## Finding the biaxial strain in the (001) plane that gives Ta2O5 (Pmmn) the wanted minimum direct gap

At which biaxial strain in the (001) plane does the minimum direct gap of Ta2O5 (Pmmn) reach 2.879 eV, within 0.020 eV? We answer this with PBEsol calculations in SIESTA 5.4.2. We take the structures from an earlier relaxation with PBE. Only -1, -0.5, 0, +0.5 and +1 % are available as settings for the runs.

Our first run uses 0 % and returns 2.832 eV.

This is too low, and one run does not show which way to go, so we try −0.5 % next. It gives 2.919 eV.

The search ends without a match. The neighbouring settings −0.5 % and 0 % bracket 2.879 eV, yet both results miss the tolerance. −0.5 % comes closest at 2.919 eV, and linear interpolation between the two puts the target at about −0.27 %.